LaN (rock salt): lattice parameter a against share of La replaced by Y

Search for the share of La replaced by Y that brings the lattice parameter a of LaN (rock salt) to 5.2163 Å, within 0.0200 Å, using MACE-MPA-0 calculations in MACE. We are restricted to 0, 25, 50, 75 and 100 %. Any other setting cannot be run.

At 75 % the result is 5.0287 Å. Since the value is too low and one run cannot show the trend, a run at 50 % follows. It gives 5.1330 Å.

Drawing a straight line through the last two points puts the target near 30 %. The closest setting on offer is 25 %. Result: 5.2222 Å. Inside the tolerance, so search finished. Total: three runs.